# Which of the crystals that contain indium has the wanted Young's modulus

This exercise looks for a Young's modulus of 86.4 GPa, within 4.0 GPa, among 16 crystals that contain indium. Candidates are run one after the other with PBE+D4 in CP2K 2026.2. The following table gives the mean nearest-neighbour distance of the candidates, taken from earlier calculations.

\begin{tabular}{lr}
\hline
candidate & mean nearest-neighbour distance (Å) \\
\hline
Al2InAs3 (P3m1) & 2.481 \\
In4TeSe2S (P3m1) & 2.687 \\
NaCaIn3P4 (P-43m) & 2.655 \\
InSbSe3 (R3m) & 2.777 \\
InN (zinc blende) & 2.179 \\
AlIn2Sb2P (P3m1) & 2.596 \\
In2SeS (P-6m2) & 2.604 \\
InP (zinc blende) & 2.558 \\
In4SbAsP2 (P-4m2) & 2.624 \\
InN (rock salt) & 2.344 \\
In3SbAsP (Cm) & 2.624 \\
AlIn2AsP2 (P3m1) & 2.496 \\
GaInSe2 (P-6m2) & 2.564 \\
In3AsP2 (I-4m2) & 2.580 \\
AlInSbAs (Pmm2) & 2.588 \\
In3SbP2 (P3m1) & 2.602 \\
\hline
\end{tabular}

Earlier results for crystals that contain indium suggest a rule. Those with a larger mean nearest-neighbour distance mostly show a lower Young's modulus, and this steers the choice. We start with InP and obtain a Young's modulus of 80.5 GPa. Since the value is below the target, the next choice is AlIn2AsP2, whose mean nearest-neighbour distance is smaller at 2.496 Å. The result is 85.9 GPa. With this result the target of 86.4 GPa is met, and the search among the crystals is complete.